### TaS2 (R-3m): the pressure that gives a wanted extinction coefficient at 589 nm

We searched for the pressure that brings the extinction coefficient at 589 nm of TaS2 (R-3m) to 1.83 within 0.01, using LDA in Elk 10.4.9. Relaxation of the structures was done earlier with r2SCAN+D3(BJ). The possible settings are 0, 2, 4 and 6 GPa, and no others.

The first run, at 0 GPa, gives 1.59. Since the first run was already at an end of the range and came out too low, all remaining settings lie on one side. 4 GPa is next and gives 1.77.

A linear estimate from the last two runs puts the target at about 5.3 GPa, so we run the closest setting, 6 GPa, and get 1.83. This lies close enough to the target of 1.83, and the search is complete after three runs.

The full sequence of runs is given below.

| pressure (GPa) | extinction coefficient at 589 nm |
|---|---|
| 0 | 1.59 |
| 4 | 1.77 |
| 6 | 1.83 |